# How the minimum direct gap of Si4SnC5 (P3m1) depends on biaxial strain in the (11-20) plane

At what biaxial strain in the (11-20) plane does the minimum direct gap of Si4SnC5 (P3m1) come to 2.51 eV, to within 0.01 eV? I looked for it with SCAN, run in VASP 6.6.1. The crystal structures had been relaxed beforehand with PBE, a different method from the one used here. I can only run it at 0, +0.5, +1 and +1.5 %.

At 0 %, the first result is 2.56 eV. My first run sat at the very end of the available settings. Its value came out too high. So the search can only move in one direction. I ran +0.5 % next. The result is 2.54 eV. Still short of the target, though in the right direction. At +1 % the result is 2.51 eV. This is close enough to 2.51 eV. The search ends after three runs.